## Finding the thickness of a film with (100) faces that gives MgO (P4_2/mnm) a desired electron affinity

We want to find the thickness of a film with (100) faces at which MgO (P4_2/mnm) has an electron affinity of 2.30 eV, to within 0.03 eV, using AM05 calculations in SIESTA 5.4.2. The geometries used here come from an earlier relaxation with PBE. Calculations are available only at the following settings: 5.6, 8.3, 11.1 and 13.9 Å.

We begin at 11.1 Å and obtain 2.21 eV. The value is too low, and the direction to move is not yet known, so a second run follows at 13.9 Å. It yields 2.28 eV. With that, the target is met within the tolerance, and the search ends.